One candidate at a time, PBE calculations in GPAW 26.7.0 are used to find which of 16 films with (100) faces that contain selenium reaches an ionisation energy of 4.954 eV, to within 0.070 eV. The mean nearest-neighbour distance of each candidate, taken from earlier calculations, is listed below.

```
candidate         crystal structure    film  mean nearest-neighbour distance (Å)
GaTlTeSe(100)                P4/mbm  12.7 Å                               2.7230
Sn3TeSe2(100)                  Immm   8.7 Å                               2.8412
KNaSe(100)                     Pnma   8.1 Å                               2.9756
Pb6SeS5(100)                   C2/m  19.2 Å                               2.8711
Al2SeS(100)                  Pmn2_1  11.2 Å                               2.3051
ZnCd2Se3(100)                 I-4m2   6.4 Å                               2.5465
Sc2GeTe2Se2(100)               Imm2   5.7 Å                               2.6316
Ge4Se5S3(100)                    C2  10.2 Å                               2.3150
TeSe(100)                        C2  11.0 Å                               2.5198
In2SeS2(100)                     C2  19.8 Å                               2.5794
TlBiSeS(100)                   C2/m  15.1 Å                               2.9116
PdSeS(100)                   Pca2_1   5.8 Å                               2.2849
GaInTeSe(100)                    C2   8.4 Å                               2.6427
MgHg2Te2Se(100)               I-4m2   9.2 Å                               2.7304
Na3PSe4(100)                P-42_1c  11.1 Å                               2.5149
MgZn2SeS2(100)                I-4m2   4.0 Å                               2.3152
```

Previous results show that, for films with (100) faces that contain selenium, the mean nearest-neighbour distances and ionisation energies mostly move in opposite directions: a larger mean nearest-neighbour distance goes with a lower ionisation energy. The choice was made accordingly.

The first candidate is PdSeS(100). Its ionisation energy comes out as 5.393 eV. This is too high, so a crystal with a larger mean nearest-neighbour distance is taken next: Na3PSe4(100), with 2.5149 Å. It gives 5.415 eV. Na3PSe4(100) does not follow the rule of thumb: its result moved away from the target. Factors besides the mean nearest-neighbour distance matter. Search continued. To bring the value down, GaInTeSe(100) is calculated (mean nearest-neighbour distance 2.6427 Å, larger): 4.931 eV. With this result the search ends, since this crystal is the one being looked for.